Volume per atom of Zn2Cd2SeS3 (P3m1) as a function of share of Se replaced by Te

Target: a volume per atom of 22.99 Å³ for Zn2Cd2SeS3 (P3m1), within 0.07 Å³. Variable: share of Se replaced by Te. Method: Stillinger-Weber in LAMMPS. The calculations can be done at 0, 33.3, 66.7 and 100 % and at no other setting.

First run: 33.3 %, giving 23.41 Å³. The result exceeds the target. To find the direction, a second run is made at 0 %. Result: 22.96 Å³.

That meets the tolerance, and the search stops after two runs. For exactly 22.99 Å³, interpolation gives about 2.2 %.